The task is to find the biaxial strain in the (001) plane that gives Fe2Co3Pt3 (P-4m2) a volume per atom of 12.65 Å³. The result may differ from the target by 0.02 Å³. Each run uses AM05 in VASP. Calculations are available only at -1.6, -0.8, 0, +0.8 and +1.6 %.

We begin with a run at 0 %. This gives 12.50 Å³.

At this point the value is too low. The relevant fact is that stretching a crystal usually gives it more volume. This points to +0.8 % as the next setting. The run gives 12.58 Å³.

The last two runs define a straight line. That line meets the target at about +1.50 %. The next run is at the nearest available setting, +1.6 %, and gives 12.66 Å³.

The result falls inside the tolerance. The search is complete.